**Setting the density of TaW3S8 (Pmm2) through the choice of biaxial strain in the (010) plane**

Which biaxial strain in the (010) plane gives TaW3S8 (Pmm2) a density of 7.764 g/cm³, within 0.020 g/cm³? Runs with r2SCAN+D3(BJ) in VASP 6.6.1 settle it. You can run the calculation at -3, -2, -1 and 0 %, but at no other setting.

Starting point: 0 %, giving 7.494 g/cm³.

So far the result is too low, and stretching a crystal usually lowers its density. The search therefore moves to -1 % and obtains 7.623 g/cm³.

A straight line through the last two results points to roughly -2.1 %. We take -2 %, the nearest setting available, and get 7.754 g/cm³.

That meets the target 7.764 g/cm³ within the tolerance. Search complete after three runs.